We search for the biaxial strain in the (001) plane that sets the mean nearest-neighbour distance of WMoO6 (P4mm) to 1.815 Å within 0.001 Å. Each run uses PET-MAD-S 1.6 in UPET. Calculations are available only at 0, +0.75, +1.5 and +2.25 %.

We begin with 0 %, which gives 1.802 Å. The current result is too low. It is known that stretching a crystal usually moves its atoms apart. This points to +0.75 %, which yields 1.808 Å. A straight line through the last two runs reaches the target near +1.62 %. The nearest available setting is +1.5 %. It gives 1.815 Å. With this result inside the tolerance, the search stops.